At which biaxial strain in its plane does the minimum direct gap of Bi2Te2Se (single layer) reach 1.192 eV, within 0.008 eV? We answer this with PBEsol calculations in VASP. Only the settings -0.8, 0, +0.8 and +1.6 % can be used.

The first run, at 0 %, gives 1.174 eV. The value is too low, and the direction is not yet known. A run at +1.6 % gives 1.092 eV. Wrong direction. The next setting is -0.8 %, on the other side, which gives 1.212 eV. The search ends without a match. The target of 1.192 eV sits between the results for -0.8 % and 0 %. These settings are adjacent, and neither result is close enough. The best is 0 %, giving 1.174 eV. Interpolating linearly gives an estimate of about -0.38 %.